The question is which of 14 films that contain tin has a surface energy of 0.365 J/m², within 0.050 J/m². The surface energy is calculated for one candidate at a time with MACE-MPA-0 in MACE.

Earlier calculations already give the mean nearest-neighbour distance for every candidate, as listed here:

```
candidate	crystal structure	film	mean nearest-neighbour distance (Å)
CdSnAs2(11-20)	R-3m	6.0 Å	2.6717
CuAuSn2(100)	Pnnm	10.5 Å	2.6881
Cd2SnPb2S5(11-20)	R3m	4.0 Å	2.6093
SnO2(001)	Pbcn	5.3 Å	2.0294
Li2SnN2(10-11)	P-3m1	5.0 Å	2.1076
ZnSnAs2(110)	I-42d	8.3 Å	2.5201
Cs2SnI6(111)	Fm-3m	20.9 Å	3.2057
Sn3Se2S(10-10)	P-3m1	3.6 Å	2.6993
SnPbTeSe(11-20)	R3m	8.9 Å	2.8771
CdSnO3(11-20)	R3c	11.1 Å	2.0863
NiCu2Sn(100)	Pmn2_1	6.4 Å	2.5923
Mn2FeSn(100)	Ama2	6.4 Å	2.6149
Sn3Te2S(10-10)	P-3m1	7.5 Å	2.8849
CaSn(010)	Cmcm	11.5 Å	3.1466
```

For films that contain tin, earlier results show that the surface energy is mostly lower where the mean nearest-neighbour distance is larger, so the search follows that trend.

SnPbTeSe(11-20) was calculated first and gives a surface energy of 0.181 J/m².

The result is too low, so a crystal whose mean nearest-neighbour distance is smaller comes next. That is Sn3Se2S(10-10) (2.6993 Å), which gives 0.353 J/m².

That matches the target of 0.365 J/m², and the search ends after two runs.